Searching crystals of three elements for a wanted maximum instantaneous d-shell moment

The task was to find a crystal with a maximum instantaneous d-shell moment of 2.35 μB, within 0.10 μB, among 11 crystals of three elements. Calculations used PBEsol+DMFT in w2dynamics, one crystal after another. A prior relaxation with PBEsol supplied the crystal structures. DMFT describes the paramagnet at 600 K.

Earlier calculations gave the maximum lasting d-shell moment of each candidate. The table lists them.

```
candidate,structure,max. lasting moment of a d shell (μB)
ZrTaV4,Pmma,0.3
Ni2PtRu3,Pmma,0.3
MnAu2Sn,Heusler,3.8
SrMoO3,I4/mcm,0.5
Al2Fe4Co,R-3m,1.8
MgTiN2,I-42d,0.0
Mn3Ge2Sn,P6/mmm,1.8
Al2GaCo3,P4/mmm,0.2
AlFeO3,R3c,4.7
Nb2AlN,R-3m,0.1
Nd2NiO4,I4/mmm,1.8
```

Earlier results for crystals of three elements showed a pattern. Those with a larger maximum lasting d-shell moment mostly had a larger maximum instantaneous d-shell moment. This guided the choice. A first calculation on Al2GaCo3 gave a maximum instantaneous d-shell moment of 1.34 μB. Below the target. A crystal with a larger maximum lasting d-shell moment was needed. We took Al2Fe4Co (1.8 μB), which gave 2.35 μB. The crystal matched the target. We stopped here.